At which share of Te replaced by S does the mean nearest-neighbour distance of MoTeSe (single layer) reach 2.52 Å, within 0.01 Å? We answer this with PBE calculations in the unnamed code. Only the settings 0, 25, 50, 75 and 100 % are available, so the search is limited to these values.

At 100 %, the first result is 2.49 Å.
The value from the first run, made at the extreme setting, is too low. With only one direction left, we take 75 % next. The result is 2.52 Å.
The result matches the target within the tolerance, so we stop here.